### Screening crystals that contain silver for a target band gap

The aim is to find which of 8 crystals that contain silver has a band gap of 2.985 eV, to within 0.100 eV. The band gap is calculated for one candidate at a time with HSE06 in VASP. Before these calculations, the structures had been relaxed using r2SCAN. For each candidate, the mean atomic mass is known in advance:

```json
[
  {"candidate": "AlCd2AgSe4 (Pmm2)", "mean atomic mass (u)": 84},
  {"candidate": "Ag3SCl2 (Immm)", "mean atomic mass (u)": 71},
  {"candidate": "ZnCuAgSnS4 (I-4)", "mean atomic mass (u)": 60},
  {"candidate": "CdAg2SnSe2S2 (Aem2)", "mean atomic mass (u)": 84},
  {"candidate": "Al2Ag2SeS3 (C2)", "mean atomic mass (u)": 56},
  {"candidate": "MgAg2GeSe4 (Aem2)", "mean atomic mass (u)": 79},
  {"candidate": "HfBeAg2S4 (I-42m)", "mean atomic mass (u)": 66},
  {"candidate": "AgHgAsS3 (Cc)", "mean atomic mass (u)": 80}
]
```

In earlier results for crystals that contain silver, those with a higher mean atomic mass have mostly had a smaller band gap. This trend, which holds for crystals that contain silver, is used to guide the choice.

ZnCuAgSnS4 is tried first and gives 1.143 eV.

Too low, so Al2Ag2SeS3 is chosen next for its lower mean atomic mass of 56 u. Its result is 2.937 eV.

The search is complete after two runs, as this is the crystal sought.